Search for the strain along [100] under uniaxial stress at which Li2ZnSeO (P4/mmm) reaches a given density

For Li2ZnSeO (P4/mmm), the strain along [100] under uniaxial stress is varied until the density comes to 4.426 g/cm³ within 0.004 g/cm³. Runs use VASP with PBE. The available settings are -1.2, 0, +1.2 and +2.4 %. Runs at other settings are not possible.

The search starts at 0 % with a result of 4.486 g/cm³. It is known that stretching a crystal usually lowers its density. As the value so far is too high, +1.2 % is chosen next and yields 4.457 g/cm³. A straight line through the last two runs reaches the target at about +2.5 %. The nearest available setting, +2.4 %, gives 4.428 g/cm³. The result lies within the tolerance of the target, and the search stops after three runs.

Each run from this workflow appears below, in the sequence in which it was made.

```
strain (%)  density (g/cm³)
0                     4.486
1.2                   4.457
2.4                   4.428
```